## Finding the pressure that gives Ge2SiN4 (P2_1/m) a chosen band gap

We want the pressure at which Ge2SiN4 (P2_1/m) has a band gap of 3.369 eV, within 0.030 eV. To find it, runs are made with PBEsol+D3 in GPAW 26.7.0. All structures had first been relaxed with PBEsol, and the calculations were then done on them. Runs are possible at 0, 4, 8 and 12 GPa and at no other settings.

Starting at 0 GPa, we obtain 2.861 eV. With the first run already at an end of the range and its value too low, there was just one direction left to go. Moving that way to 8 GPa gave 3.267 eV.

Moving in the same direction, since the last step did not go far enough, we try 12 GPa and obtain 3.441 eV. The search ends without a setting that fits. Between 8 GPa and 12 GPa, which sit next to each other among the available settings, the results bracket 3.369 eV but both miss the tolerance. The nearer one is 12 GPa, giving 3.441 eV, and a straight-line estimate places the target at about 10.3 GPa.

The table below lists every run described above, in the order in which it was carried out.

```
pressure (GPa)  band gap (eV)
0                       2.861
8                       3.267
12                      3.441
```